Which of 8 films with (101) faces had a work function of 4.18 eV, within 0.05 eV? The work function was calculated for one candidate at a time with PBEsol in VASP.

Previous calculations supplied the starting point, namely the mean nearest-neighbour distance of each candidate, listed here.

```
candidate      crystal structure    film  mean nearest-neighbour distance (Å)
FeNi(101)                 P4/mmm   8.1 Å                                 2.44
CsFe2As2(101)             I4/mmm   7.2 Å                                 2.54
PtO(101)                P4_2/mmc  10.7 Å                                 2.00
BaNi2As2(101)             I4/mmm  11.5 Å                                 2.48
NiS(101)                P4_2/mmc   5.7 Å                                 2.12
Al3Cu2(101)               I4/mmm   8.2 Å                                 2.52
EuCo2As2(101)             I4/mmm   7.4 Å                                 2.39
Pt2Si(101)                I4/mmm   9.8 Å                                 2.39
```

This rule held for films with (101) faces in earlier results: those with a larger mean nearest-neighbour distance mostly had a smaller work function. It shaped the order of the search.

The calculation for NiS(101), the first candidate, gave 5.47 eV. Too high, and the search moved to a larger mean nearest-neighbour distance, choosing BaNi2As2(101) (2.48 Å), which gave 4.21 eV. This was the crystal in question, since its value lay within the tolerance of the target.